### Screening films that contain indium for a specified surface energy

The target is a surface energy of 2.177 J/m², within 0.060 J/m², among 11 films that contain indium. Calculations with PET-OMAD-S in UPET were done for one candidate at a time. The following table shows the mean nearest-neighbour distance of each candidate, which was obtained in earlier calculations.

```
candidate           crystal structure    film  mean nearest-neighbour distance (Å)
Sc2AlInN4(010)                   C2/m   6.4 Å                               2.0113
YScIn2N4(010)                    C2/m   8.4 Å                               2.2065
YSc2InN4(100)                  I4/mmm   7.0 Å                               2.2476
InAu3Sb2(100)                  I4/mmm   4.0 Å                               2.6548
GaIn2(001)                     I4/mmm  12.6 Å                               3.0679
Al2InSbAs2(100)                  Imm2   6.3 Å                               2.5148
SrAl2InSb(11-20)                 P3m1   9.0 Å                               2.8578
Al2GaIn3As3P3(010)                 Cm   6.1 Å                               2.4145
Al3GaInAs5(100)                  Imm2   8.1 Å                               2.4621
AlGa2In2P5(010)                    Cm   4.0 Å                               2.3369
In2CS(11-20)                      R3m   5.7 Å                               2.2344
```

Earlier results for films that contain indium show that those with a larger mean nearest-neighbour distance mostly have a lower surface energy, and this was used to guide the choice of candidates.

I began with Al2GaIn3As3P3(010), which gives 0.768 J/m². The result falls short of the target, so YScIn2N4(010) was chosen for its smaller mean nearest-neighbour distance (2.2065 Å). It gives 2.058 J/m². The value is below the target, so the next candidate has a smaller mean nearest-neighbour distance. This is Sc2AlInN4(010) (2.0113 Å), which gives 2.167 J/m². This is within the tolerance, so this crystal is the one that was being looked for.